Biaxial strain in the (0001) plane and the density of GaSe (P6_3/mmc)

The target was a density of 5.12 g/cm³, within 0.02 g/cm³, for GaSe (P6_3/mmc), to be reached by choosing the biaxial strain in the (0001) plane. The calculations were done with PBE+D3(BJ) in VASP. Runs were possible only at -2.4, -1.2, 0, +1.2 and +2.4 %.

The first run, at +1.2 %, gave 4.95 g/cm³. The value so far was too low. Since stretching a crystal usually lowers its density, the next run used -1.2 %, which gave 5.12 g/cm³. The result matched the target of 5.12 g/cm³ within the tolerance, and no further runs were made.